The question here is at which strain along [001] under uniaxial stress the volume per atom of Sb4Te3S3 (C2/m) reaches 28.16 Å³, to within 0.03 Å³. We answer it with PET-OMAD-S calculations in UPET. Only a fixed set of settings is available for the runs, namely -1.6, -0.8, 0, +0.8 and +1.6 %.

A first run at 0 % returns 27.88 Å³.
The result so far is too low. Since stretching a crystal usually gives it more volume, the next setting should lie on the side that corrects this, so we ran +0.8 %, which gave 28.02 Å³.
The last two runs define a straight line, and it meets the target at about +1.60 %. Since +1.6 % is the nearest setting we can use, we run there and find 28.17 Å³.
This meets the target within the tolerance, and the search stops here. All together, three runs were made.